This section follows a search through 9 crystals of space group Cm for a transverse speed of sound of 1.690 km/s, with a tolerance of 0.070 km/s, where each candidate was calculated in turn with PET-OMAD-S in UPET. Earlier calculations give the mean nearest-neighbour distance of every candidate, and these values are collected in the following table.

```
candidate    mean nearest-neighbour distance (Å)
Nb2As3P                                     2.57
NaSiGeN3                                    1.85
Al2Ga2InAs5                                 2.47
YAl2InN4                                    1.96
Mg2Zn4Te3S3                                 2.44
Si8Ge3C                                     2.22
AlGaInN3                                    1.94
In3Ag3Te5Se                                 2.86
Si5GeSnPb                                   2.45
```

For crystals of space group Cm, previous results indicate that the transverse speed of sound is mostly lower when the mean nearest-neighbour distance is larger, and the search made use of this.

The first candidate is YAl2InN4, whose transverse speed of sound comes out as 2.852 km/s. Being too high, the result leads to Mg2Zn4Te3S3, a candidate with a larger mean nearest-neighbour distance of 2.44 Å. Its calculation gives 2.153 km/s. The two most recent results, joined by a straight line, point to a mean nearest-neighbour distance near 2.76 Å, and In3Ag3Te5Se, with 2.86 Å the closest of those left, gives 1.689 km/s. This is the crystal that was sought, and the search ends here.